**Tuning the minimum direct gap of MgZn3O4 (P3m1) by strain along [0001] under uniaxial stress**

This section determines, by r2SCAN calculations in Quantum ESPRESSO, the strain along [0001] under uniaxial stress that brings the minimum direct gap of MgZn3O4 (P3m1) to 1.703 eV within 0.006 eV. The atomic positions and cell shapes come from an earlier relaxation with PBEsol. Only the settings 0, +1.5, +3 and +4.5 % can be computed.

Starting at +3 %, the result is 1.627 eV.

The value is below the target. To find which way the setting must move, a second run is made at 0 %, which gives 1.704 eV. The result lies within the tolerance, so the search ends here.